The biaxial strain in the (100) plane is sought at which TiCoMo (Ima2) has a volume per atom of 13.86 Å³, with a tolerance of 0.03 Å³. Calculations with r2SCAN+rVV10 in the unnamed plane-wave code decide the question. The set of permitted settings is restricted to -1.2, 0, +1.2 and +2.4 %.

A first calculation at −1.2 % returns 13.67 Å³.

The setting +1.2 % is chosen next, since the value so far is too low and stretching a crystal usually gives it more volume. The calculation at +1.2 % gives 14.06 Å³.

From the last two runs a linear estimate gives about 0.0 %, so the next run is at 0 %, the nearest setting to it. It returns 13.87 Å³.

The tolerance is met, and no further runs are needed. The search took three runs.